Here the task is to find, among 9 crystals that contain calcium, a crystal whose band gap is 3.5 eV, with a tolerance of 0.1 eV. Each candidate is calculated separately with LDA, running Elk. These values rest on structures that had already been relaxed, using PBEsol rather than the present method.

What I have to start with is the mean atomic mass of each candidate, listed below.

```
candidate                  mean atomic mass (u)
Na3CaYSe4 (P-43m)                            57
CaTaO3 (cubic perovskite)                    54
CaPb3 (Cu3Au type)                          165
CaO (rock salt)                              28
CaAuAs (P6_3/mmc)                           104
CaS (rock salt)                              36
CaYPS (P4/mmm)                               48
CaTe (rock salt)                             84
CaSe (rock salt)                             60
```

Within crystals that contain calcium, earlier results point to a trend: the mean atomic mass and the band gap mostly move in opposite directions. I choose the next candidate with this in mind.

For CaPb3, the first candidate, I find 0.0 eV.

Too low, then. I move to CaYPS, whose mean atomic mass is lower at 48 u, and get 0.0 eV.

The result is too low. The next candidate should have a lower mean atomic mass, so I take CaO, with 28 u, and obtain 3.5 eV.

This is near enough to 3.5 eV, and I take this crystal as the one sought.